The question is at which pressure the lattice parameter a of K2SrNiN6O12 (Fm-3) reaches 10.1997 Å, within 0.0200 Å. It is answered by calculations with r2SCAN in VASP. At settings other than 0, 1.5, 3 and 4.5 GPa, no runs could be done.

At 0 GPa, the first calculation yields 10.4277 Å. It is known that pressure usually shortens the lattice parameters. With the current value too high, the search therefore moves to 1.5 GPa, where the result is 10.3113 Å. A linear estimate from the last two results places the target near 2.9 GPa. The run is made at 3 GPa, the closest available setting, and yields 10.2113 Å. With this value the tolerance is met, and the search is complete.